The question here is which thickness of a film with (11-20) faces gives Ga2AsP (R3m) a mean nearest-neighbour distance of 2.3686 Å, within 0.0009 Å. We calculate the mean nearest-neighbour distance with MACE-MPA-0, using MACE. For this question, the available settings are 5.9, 7.8, 9.8 and 11.8 Å, and we cannot compute any values in between.

The search starts at 9.8 Å, where the result is 2.3826 Å. Because the result is too high and one run gives no direction, we add a run at 7.8 Å, which yields 2.3792 Å. The last change helps but falls short, so the next run goes further, to 5.9 Å. It yields 2.3691 Å. Since the value is within the tolerance, the search ends.